### Setting the thickness of a film with (10-10) faces to reach a chosen electron affinity in LiIO3 (P6_3)

For LiIO3 (P6_3), we search for the thickness of a film with (10-10) faces that brings the electron affinity to 1.868 eV. A result within 0.060 eV counts as a match. The method is PBEsol, and the program is VASP. The runs are limited to 4.7, 9.4, 14 and 18.7 Å.

The first run is at 18.7 Å. It gives 3.004 eV. The search started at one end of the range, and the result was too high. That leaves only the settings on one side. I chose 9.4 Å for the next run. The result was 2.657 eV. We moved in the right direction but did not reach the target. So we continue to 4.7 Å. The result is 1.860 eV. That is close enough to the target of 1.868 eV. The search stops here.

All the runs described above are listed here in order.

\begin{tabular}{lr}
\hline
thickness (Å) & electron affinity (eV) \\
\hline
18.7 & 3.004 \\
9.4 & 2.657 \\
4.7 & 1.860 \\
\hline
\end{tabular}